Searching crystals of space group F-43m for a crystal with the density of states near the Fermi level I need

The aim is to find, among 9 crystals of space group F-43m, a crystal whose density of states near the Fermi level is 0.58 states/eV per atom to within 0.03 states/eV per atom. Each candidate is calculated in turn with PBE using Elk. The crystal structures were relaxed beforehand with PBEsol. Below are the candidates together with their mean atomic mass, which is known already.

| candidate | mean atomic mass (u) |
|---|---|
| AlAgPtRu | 108 |
| TiGaAgPd | 83 |
| GaAgPtRu | 118 |
| Li2AlRh | 36 |
| TaRhWMo | 141 |
| Li2GaPt | 70 |
| Li2InRh | 58 |
| TiNbCo4 | 63 |
| TaIrWMo | 163 |

The choice of candidates is guided by earlier results for crystals of space group F-43m, in which a higher mean atomic mass has mostly gone together with a higher density of states near the Fermi level.

1. The search begins with GaAgPtRu, for which the density of states near the Fermi level is 0.92 states/eV per atom.
2. That is too high, so the next candidate should have a mean atomic mass that is lower: TiGaAgPd, with 83 u. It gives 0.57 states/eV per atom.

That matches the target of 0.58 states/eV per atom, and the search ends after two runs.